# Tuning the lattice parameter a of PbSb2O6 (P-31m) by pressure

The aim is to find the pressure at which PbSb2O6 (P-31m) has a lattice parameter a of 5.361 Å, within 0.003 Å. Method: SevenNet-l3i5 in SevenNet. Calculations can be done at 0, 1.5, 3, 4.5 and 6 GPa and at no other setting.

A run at 0 GPa yields 5.381 Å. 3 GPa comes next, because pressure usually shortens the lattice parameters and the value so far is too high. It gives 5.352 Å. A straight line through the last two runs reaches the target at about 2.1 GPa. The nearest available setting is 1.5 GPa, which gives 5.366 Å. Neither neighbour is within the tolerance: 1.5 GPa and 3 GPa bracket 5.361 Å but both miss. Closest: 1.5 GPa, at 5.366 Å. A straight line between the two gives roughly 2.0 GPa.